Finding a crystal with a chosen quasiparticle mass enhancement among crystals that contain selenium

Among 8 crystals that contain selenium, we look for one with a quasiparticle mass enhancement of 1.17 within 0.02, calculating the quasiparticle mass enhancement with PBEsol+DMFT in w2dynamics for one candidate at a time. The crystal structures come from an earlier relaxation with rev-vdW-DF2. DMFT describes the paramagnet at 600 K. Earlier calculations give the maximum instantaneous d-shell moment of each candidate, as the following table lists.

| candidate | max. instantaneous moment of a d shell (μB) |
|---|---|
| NbSe2 (R3m) | 1.716 |
| HfVSe4 (P-3m1) | 2.008 |
| NbSeS (R-3m) | 1.708 |
| CrCu2Se4 (P-42m) | 1.935 |
| VSe2 (CdI2 type) | 1.916 |
| CrNi2Se4 (P-42m) | 1.978 |
| VSe2 (R3m) | 1.920 |
| VSeS (R-3m) | 1.904 |

For crystals that contain selenium, earlier results link a larger maximum instantaneous d-shell moment to a mostly larger quasiparticle mass enhancement, and the search relies on this link. The search starts at CrNi2Se4, whose quasiparticle mass enhancement is 1.45. To bring the result down, we take a crystal with a smaller maximum instantaneous d-shell moment, namely VSe2 (CdI2 type) at 1.916 μB. Its result is 1.53. Contrary to the rule of thumb, VSe2 (CdI2 type) takes the result further from the target, which shows that the maximum instantaneous d-shell moment is not all that counts. Since the result is too high, the next candidate has a smaller maximum instantaneous d-shell moment. We choose NbSe2 (1.716 μB) and obtain 1.16. This crystal is the one the search looks for, so it ends here.